**VWSi4 (C2/m): mean nearest-neighbour distance against thickness of a film with (100) faces**

For VWSi4 (C2/m), the mean nearest-neighbour distance should be 2.50 Å, within 0.01 Å. Which thickness of a film with (100) faces gives this? MACE-MPA-0 calculations in MACE are used to find out. The available settings are 3.9, 7.9, 11.8 and 15.7 Å, and no others.

The calculation at 3.9 Å comes first. It gives 2.48 Å. Run one used an end setting and came out too low. That leaves settings on one side only. Next is 11.8 Å, which gives 2.52 Å. The target lies between the results at 3.9 Å and 11.8 Å. So the next run is at 7.9 Å, between them. It gives 2.50 Å. The result is close enough to 2.50 Å. The search ends after three runs.